The aim is to find the biaxial strain in the (010) plane at which ScAlN2 (Cm) has an effective hole mass of 2.900 mₑ, to within 0.009 mₑ. The runs use PBEsol in SIESTA. The geometries used here had been relaxed with r2SCAN first. Only a fixed set of settings can be run here: -1.5, -1, -0.5 and 0 %.

At 0 %, the result is 2.961 mₑ.

We started at the end of the range, and the result came out too high. That leaves settings on one side only. Next is -0.5 %, which gives 2.894 mₑ.

That is within the tolerance, so the search stops here.